We want the biaxial strain in the (0001) plane that brings the mean nearest-neighbour distance of HfMo2N3 (P-6m2) to 2.1882 Å, give or take 0.0020 Å. Calculations with PET-MAD-S 1.6, run in UPET 0.3.1, are used to find it. We can run at -2.4, -1.2, 0, +1.2 and +2.4 % and at no other settings.

The first run, at -1.2 %, gives 2.1985 Å. -2.4 % was chosen next because stretching a crystal usually moves its atoms apart and the last value was too high. It comes out at 2.1877 Å. This meets the target of 2.1882 Å to within the tolerance, and the search ends. If one interpolates between the runs, the setting for exactly 2.1882 Å comes out near -2.34 %.